## Which of the films with (100) faces has the ionisation energy we are after?

The task is to find which of 16 films with (100) faces has an ionisation energy of 6.60 eV, within 0.20 eV. We shall calculate the ionisation energy with PBE0@PBE in GPAW 26.7.0, taking one candidate after another. Note for beginners: the structures were not relaxed with the same method. That step was done beforehand with PBEsol. Earlier calculations provide the following values of the band gap for the candidates.

| candidate | crystal structure | film | band gap (eV) |
|---|---|---|---|
| ZrHfO4(100) | Pmmn | 3.6 Å | 6.2 |
| RbPC2N2(100) | – | 9 Å, P at the surface | 4.5 |
| YPO4(100) | – | 10 Å, O at the surface | 7.6 |
| GaInO3(100) | C2/m | 19.1 Å | 4.1 |
| Sr2MgB2O6(100) | C2/m | 11.8 Å | 5.6 |
| CsCSN(100) | Pnma | 11.9 Å | 5.9 |
| BaHCl(100) | – | 9 Å, Ba at the surface | 5.4 |
| BaLiTeF(100) | P4/nmm | 8.9 Å | 3.4 |
| LiGaS2(100) | Pna2_1 | 13.1 Å | 4.4 |
| Li3PS4(100) | I-42m | 8.3 Å | 4.0 |
| ZrSiO4(100) | I4_1/amd | 9.9 Å | 7.1 |
| MgSiN2(100) | Pna2_1 | 7.9 Å | 4.2 |
| Si3GeSn2(100) | I-4m2 | 6.2 Å, H-capped | 2.3 |
| ZnCl2(100) | Pna2_1 | 9.6 Å | 5.5 |
| In2TeS(100) | Pmn2_1 | 8.4 Å | 2.1 |
| NaMgF3(100) | Pnma | 11.0 Å | 8.9 |

For films with (100) faces, earlier results suggest that the ionisation energy is mostly higher where the band gap is larger. This is our guide in choosing the next candidate.

Our first calculation is for ZrHfO4(100), and it gives 7.65 eV. The result is above the target, so the next candidate should have a smaller band gap. We choose BaHCl(100), with 5.4 eV, and get 5.97 eV. A straight line through the last two results puts the target at a band gap of about 5.7 eV. Of the crystals left, Sr2MgB2O6(100) comes nearest, with 5.6 eV, and it gives 6.20 eV. Too low. Following the rule of thumb, we move to a larger band gap and try CsCSN(100) (5.9 eV), which gives 6.68 eV. This is close enough, so this crystal is our answer after four runs.